Screening crystals that contain copper for a target density

Which of 11 crystals that contain copper has a density of 10.583 g/cm³, within 0.300 g/cm³? We calculate the density with r2SCAN in VASP 6.6.1, one candidate at a time. We already know the mean atomic mass of all candidates. They are listed below.

```
candidate,mean atomic mass (u)
CuIr (P-1),127.88
CuAu2Sn3 (C2/m),135.60
Mg2CuCl2O2 (I4/mmm),30.72
CdCu2GeTe4 (I-42m),102.82
Mg2CuAuF6 (Fm-3m),42.31
CaCu2O3 (Pmmn),35.86
LiCu2F6 (P321),27.56
Ga6Cu2AsP3Te4 (Fmm2),76.48
Ni3Cu3Sn2 (Pm),75.52
NbCu3S2O2 (Cmm2),47.46
Cu2HN (R3m),35.53
```

For crystals that contain copper, a higher mean atomic mass mostly goes with a higher density, according to earlier results. This helps us decide which candidate to try.

1. Starting with NbCu3S2O2, we get a density of 4.160 g/cm³.
2. Since we are below the target, we move to a higher mean atomic mass and try CdCu2GeTe4, with a mean atomic mass of 102.82 u. This gives 5.955 g/cm³.
3. We need a higher result, which points to a higher mean atomic mass. CuAu2Sn3, with 135.60 u, gives 10.475 g/cm³.

That is close enough to the target of 10.583 g/cm³, so the search ends with this crystal after three runs.